## Searching crystals that contain platinum for a target maximum zone-centre phonon frequency without LO shift

A maximum zone-centre phonon frequency without LO shift of 305 cm⁻¹ is wanted, within 8 cm⁻¹. The candidates are 9 crystals that contain platinum. Each is calculated in turn, with GAM in VASP.

Earlier calculations give the following values of mean nearest-neighbour distance for the candidates.

| candidate | structure | mean nearest-neighbour distance (Å) |
|---|---|---|
| NbPt | CsCl type | 2.8155 |
| Pt2W | I4/mmm | 2.7412 |
| PtSi2 | fluorite | 2.4765 |
| NbPt2 | I4/mmm | 2.7757 |
| TaPt | CsCl type | 2.8085 |
| NiPt2Sn | P4/mmm | 2.8005 |
| Pt2Mo | I4/mmm | 2.7446 |
| TaPt2 | I4/mmm | 2.7654 |
| AlCuPt2 | I4/mmm | 2.6579 |

Earlier results for crystals that contain platinum show that those with a larger mean nearest-neighbour distance mostly have a lower maximum zone-centre phonon frequency without LO shift. This is used to guide the choice. First, NiPt2Sn is calculated. The result is 209 cm⁻¹. Too low a value is found. Next comes AlCuPt2, whose mean nearest-neighbour distance is smaller, at 2.6579 Å. The result is 309 cm⁻¹. This is the crystal that was looked for, and the search ends.